Using GPAW at the PBE0@PBE level, we search for the pressure at which the band gap of GeSnO4 (P321) equals 4.71 eV within 0.01 eV. The geometries used here were obtained from an earlier relaxation with r2SCAN. The available runs are restricted to settings of 0, 0.5, 1 and 2 GPa.

An initial calculation at 0 GPa yields 4.76 eV. A result that is too high at the outermost setting leaves only one direction open. The subsequent run therefore used 0.5 GPa, for which the value was 4.74 eV. From a linear estimate through the last two points, the target is expected near 1.25 GPa. We therefore run at 1 GPa, the closest available setting, and obtain 4.71 eV. This value lies within the tolerance, and the search therefore ends after three runs.

For reference, the complete sequence of runs is given in the following table.

```
pressure (GPa)  band gap (eV)
0                        4.76
0.5                      4.74
1                        4.71
```